### Tuning the density of NbN (WC type) by biaxial strain in the (0001) plane

Which biaxial strain in the (0001) plane gives NbN (WC type) a density of 8.15 g/cm³, within 0.02 g/cm³? Runs with PBEsol in VASP settle it. The available settings are 0, +0.75, +1.5 and +2.25 %, and no others can be run.

The search starts at 0 %, with a result of 8.34 g/cm³. +1.5 % comes next, because stretching a crystal usually lowers its density and the value so far is too high. It gives 8.14 g/cm³. This is within the tolerance of the target, so the search ends. Interpolation puts the exact value of 8.15 g/cm³ at about +1.425 %.